This search covers 10 crystals that contain arsenic. The goal is a minimum direct gap of 1.6 eV within 0.1 eV, and candidates are calculated one after another using RPBE in GPAW. Before these calculations, all structures had been relaxed with PBEsol.

The candidates and their known mean atomic mass are listed below.

| candidate | structure | mean atomic mass (u) |
|---|---|---|
| LiInAsCl | R3m | 58.03 |
| BaPb2As2O8 | P1 | 63.81 |
| Al5As2P3 | Imm2 | 37.77 |
| Si2As3PO14 | P1 | 26.79 |
| Al2GaInAs3P | Pm | 61.78 |
| Ga3As2P | P6_3mc | 65.00 |
| Al5Ga2InSb2As6 | Pm | 67.64 |
| AlIn2As3 | P3m1 | 80.23 |
| SbAsTe2S | Cm | 96.79 |
| InCuAsCl | R3m | 72.18 |

In earlier results for crystals that contain arsenic, candidates with a higher mean atomic mass mostly showed a smaller minimum direct gap. That trend guides the selection here.

The first candidate is LiInAsCl, and its minimum direct gap comes out at 1.1 eV.

That is below the target, so the next candidate should have a lower mean atomic mass: Al5As2P3, whose mean atomic mass is 37.77 u. It gives 1.4 eV.

To bring the value up toward the target, we try a lower mean atomic mass. Si2As3PO14, at 26.79 u, gives 2.7 eV.

The search ends without a result. Its guiding rule points to a mean atomic mass in the range 26.79 u to 37.77 u, but the list of untried candidates contains nothing in that range. For reference, the closest value obtained was 1.4 eV, for Al5As2P3.